**Finding the strain along [111] under uniaxial stress that gives Si (diamond) a wanted uniaxial stress**

At which strain along [111] under uniaxial stress does Si (diamond) have a uniaxial stress of 3.5 GPa, within 0.4 GPa? To find out, we run PBE calculations in VASP 6.6.1 at several settings. Here the available settings are -2, -1, +1 and +2 %, and results exist for no others.

A first calculation at -2 % yields -3.6 GPa. We know that more stretching needs more tensile stress. With the value so far too low, this tells us to continue with -1 %, and that run yields -1.8 GPa. On a straight line through the last two points, the target lies at about +1.9 %. The closest setting we can use is +2 %, and there the result is 3.4 GPa. That is close enough to the target, and the search is complete after three runs.